Among 12 point defects in crystals that contain arsenic, we want the one that reaches a change in volume per atom of 2.153 %, within 0.200 %. We compute the change in volume per atom with r2SCAN in VASP, one crystal after another. Here is the distance to the site's neighbours for each candidate, taken from earlier calculations.

| candidate | crystal structure | defect | mean distance to neighbours (Å) |
|---|---|---|---|
| BaRh2As2 | I4/mmm | 25% Ru | 2.407 |
| AlIn4As3P2 | R3m | Zn-doped, cell of 30 atoms | 2.446 |
| Li2Mg2BiAs | P-4m2 | In-doped, cell of 24 atoms | 3.109 |
| AlGa4As5 | Imm2 | Sn-doped, cell of 30 atoms | 2.637 |
| CdAs2 | I4_122 | 6.25% Bi | 2.835 |
| K4Na4AsPCl2 | Pm | Te-doped, cell of 24 atoms | 3.376 |
| In4Sb2AsP | I-4 | Se-doped, cell of 32 atoms | 2.809 |
| Al4SbAs3 | P-43m | P-doped, cell of 32 atoms | 2.386 |
| In4As3P | R3m | Se-doped, cell of 32 atoms | 2.750 |
| AlIn5As2P4 | P3m1 | Te-doped, cell of 48 atoms | 2.856 |
| Al3BAs2P2 | P3m1 | Zn-doped, cell of 32 atoms | 2.296 |
| In4SbAs2N | Pmm2 | 25% C | 2.202 |

Earlier results for point defects in crystals that contain arsenic show that those with a larger distance to the site's neighbours mostly have a larger change in volume per atom. We use that to pick which candidate to try.

We begin with Te-doped AlIn5As2P4 and get 1.648 %. Since we're below the target, we try In-doped Li2Mg2BiAs, with its larger distance to the site's neighbours of 3.109 Å. It gives 2.100 %. That is the one we want, so we stop the search after two runs.